Calculations with PBEsol in the unnamed plane-wave code were used to find the share of P replaced by As giving Al3In2P5 (Imm2) a lattice parameter c of 5.6216 Å, within 0.0100 Å. No runs were possible between or beyond the listed settings, which were 0, 40, 60, 80 and 100 %.

A first run at 40 % gave 5.6974 Å. The result exceeded the target, but a single run gave no direction. A second run at 80 % gave 5.7747 Å. A straight line through the last two runs reached the target at about 1 %. The nearest setting available, 0 %, gave 5.6204 Å. The result fell within the tolerance, and no further runs were needed.